### Finding the strain along [001] under uniaxial stress that gives BaFe2As2 (I4/mmm) the wanted density

At which strain along [001] under uniaxial stress does the density of BaFe2As2 (I4/mmm) reach 7.070 g/cm³, within 0.004 g/cm³? To answer this, we ran PBEsol calculations in the unnamed plane-wave code. Keep in mind that results exist only at -1.6, -0.8, 0, +0.8 and +1.6 %.

A first calculation at 0 % comes out at 7.047 g/cm³. So far the result is too low. We know that stretching a crystal usually lowers its density, so the search moves to -0.8 %. That run gives 7.070 g/cm³. This lands within the tolerance around the target of 7.070 g/cm³, so no further runs are needed.